The aim is to identify which of 11 crystals that contain tin has a formation energy of -1.72 eV/atom, to within 0.07 eV/atom. The formation energy is calculated with PBEsol in VASP 6.6.1, one candidate at a time.

Values of the mean nearest-neighbour distance, obtained in earlier calculations, are available for all candidates and are given below.

\begin{tabular}{lrr}
\hline
candidate & structure & mean nearest-neighbour distance (Å) \\
\hline
CdCu2SnO4 & Imm2 & 1.99 \\
BaCuSnS4 & I4mm & 2.58 \\
TiSnO2 & R-3m & 2.24 \\
GeSn3O8 & P2 & 1.96 \\
GeSn3O8 & I-42m & 1.94 \\
NiCu4AgSn2 & R3m & 2.57 \\
Li2ZnSnS4 & I-42m & 2.36 \\
AgSnN & P6\_3mc & 2.33 \\
LiCdSn & P6\_3/mmc & 2.94 \\
GeSnSeS3 & P1 & 2.28 \\
Sn3P4 & P-43m & 2.54 \\
\hline
\end{tabular}

For crystals that contain tin, previous results suggest that the mean nearest-neighbour distance and the formation energy tend to rise together: those with a larger mean nearest-neighbour distance mostly have a higher formation energy. This serves as a guide in the present search.

The search begins with NiCu4AgSn2, for which the calculation gives 0.02 eV/atom.

Since the result exceeds the target, the next candidate is chosen with a smaller mean nearest-neighbour distance. This is GeSn3O8 (I-42m), with a mean nearest-neighbour distance of 1.94 Å, and its calculation yields -1.66 eV/atom.

The result matches the target of -1.72 eV/atom within the tolerance, so this crystal is identified as the one sought.